### Target Debye temperature among crystals of space group Pmm2

We want to find, among 11 crystals of space group Pmm2, one with a Debye temperature of 259.8 K, give or take 7.0 K. Candidates are calculated one after another with PET-OMat-S in UPET 0.3.1.

The table below gives the mean atomic mass of each candidate, which is already known.

```
candidate	mean atomic mass (u)
Co2NiAg	71.11
Cu5PdSn2	82.70
CuAg5Sn2	105.04
In4SbP2N	82.12
NiPdSiGe	66.46
Ni3Cu3Sb2	76.28
Fe2Ni3Pd2Pt	86.96
MgHgTeSe	107.87
ScZr2V	69.59
In8Sb3As5	103.65
AgPtW2	167.66
```

Previous results for crystals of space group Pmm2 point to a trend: a higher mean atomic mass mostly comes with a lower Debye temperature. The search follows this trend. We start with In8Sb3As5, which gives 208.8 K. The result is too low. Choosing a lower mean atomic mass, we take In4SbP2N, whose mean atomic mass is 82.12 u, and get 255.3 K. This crystal is the one sought, which ends the search after two runs.